Setting the density of V6As5P (P-62m) through the choice of pressure

We look for the pressure that brings the density of V6As5P (P-62m) to 6.83 g/cm³, to within 0.01 g/cm³, with SevenNet-0 calculations run in SevenNet. Runs can be done only at 0, 1.5, 3 and 6 GPa.

Starting point: 0 GPa, giving 6.56 g/cm³. So far the result is too low, and pressure raises the density. The search therefore moves to 1.5 GPa and obtains 6.63 g/cm³.

A straight line through the last two results points to roughly 5.8 GPa. We take 6 GPa, the nearest setting available, and get 6.83 g/cm³. The result is close enough to 6.83 g/cm³, and the search ends here.